We want to find the biaxial strain in the (0001) plane that brings the density of SiO2 (P3_121) to 2.42 g/cm³, with a tolerance of 0.02 g/cm³, using PET-OMAD-S calculations in UPET. Only the settings 0, +1.5, +3 and +4.5 % are open to calculation, so the search proceeds over this list alone.

Starting at 0 %, we find 2.58 g/cm³. So far the value is too high. Since stretching a crystal usually lowers its density, the next setting should lie on the side that corrects this, and we therefore try +1.5 %, which gives 2.51 g/cm³. If the last two results are joined by a straight line, the target falls at about +3.4 %. We calculate at +3 %, the available setting nearest to it, and get 2.45 g/cm³. We are closer but not yet there, so we continue in the same direction to +4.5 %, where we find 2.37 g/cm³. The target of 2.42 g/cm³ falls between the results for +3 % and +4.5 %, two neighbouring settings, and neither of these results lies within the tolerance. The nearer is +3 %, at 2.45 g/cm³. If the result changed linearly between the two settings, the target would be reached at about +3.6 %.